For Mg3MnO4 (Pm-3m), the biaxial strain in the (001) plane is varied until the in-plane stress comes within 0.600 GPa of 5.358 GPa, with each setting calculated in VASP at the PBEsol level. Calculations can be performed only at -2, -1, +1 and +2 %.

A first calculation at +1 % yields 2.689 GPa. The value obtained so far is too low. Since more stretching needs more tensile stress, the next run is made with +2 %, which gives 5.018 GPa. With this result inside the tolerance, the search is complete after two runs.